Biaxial strain in its plane as a control on the mean nearest-neighbour distance of ReMoS4 (single layer)

For ReMoS4 (single layer), we search for the biaxial strain in its plane that yields a mean nearest-neighbour distance of 2.4104 Å within 0.0007 Å, running optB88-vdW calculations in CP2K 2026.2. Runs are available at 0, +1.5, +3 and +4.5 % and at no other settings.

At 0 %, the first calculation yields 2.4064 Å.

The search now has a value that is too low. Because stretching a crystal usually moves its atoms apart, it turns to +1.5 %, and this run produces 2.4080 Å.

The last step helps but does not reach the target. Moving on to +3 % yields 2.4108 Å.

This is within the tolerance of the target value, so the search ends.

For reference, the table below gives the full sequence of runs described so far.

| strain (%) | mean nearest-neighbour distance (Å) |
|---|---|
| 0 | 2.4064 |
| 1.5 | 2.4080 |
| 3 | 2.4108 |